### Finding the biaxial strain in the (001) plane that gives BiSbTe2Se (Cm) its target mean nearest-neighbour distance

At which biaxial strain in the (001) plane does the mean nearest-neighbour distance of BiSbTe2Se (Cm) hit 2.928 Å, within 0.001 Å? We find out by running PET-MAD-S 1.6+D3(BJ) calculations in UPET 0.3.1. We can run the calculations at -2, -1, 0, +1 and +2 % and at no other settings.

Starting point: 0 %, which gives 2.922 Å.
This falls short of the target, but from one run the direction is unclear. A run at -1 % gives 2.925 Å.
A linear estimate from the last two points puts the target near -2.0 %, so we run the closest setting, -2 %, and get 2.928 Å.
That result is within the tolerance, which wraps up the search after three runs.

For reference, here are all the runs described above, in the order they were made:

| strain (%) | mean nearest-neighbour distance (Å) |
|---|---|
| 0 | 2.922 |
| -1 | 2.925 |
| -2 | 2.928 |